Our aim was to find a candidate among 8 crystals of space group R3m with a density within 0.1 g/cm³ of 6.8 g/cm³. The calculations were done one crystal at a time in CP2K 2026.2 with LDA. The table below lists the mean atomic mass of each candidate, which we already know.

```
candidate   mean atomic mass (u)
In2SbP                     95.59
Sc2Al2GaN5                 28.36
In5SbAs4                   99.55
ScBi2SbSe6                105.85
Sc2Ge2Te5                  97.02
Al4GaN5                    24.77
Sc2TeSeS                   65.71
B12AsP                     16.83
```

Our choice was guided by earlier results for crystals of space group R3m, where those with a higher mean atomic mass mostly also have a higher density. For Al4GaN5, our first candidate, we get a density of 4.0 g/cm³. Since this is too low, the next candidate should have a higher mean atomic mass. We chose ScBi2SbSe6 (105.85 u) and got 6.8 g/cm³. This crystal fits the target of 6.8 g/cm³, and the search ends after two runs.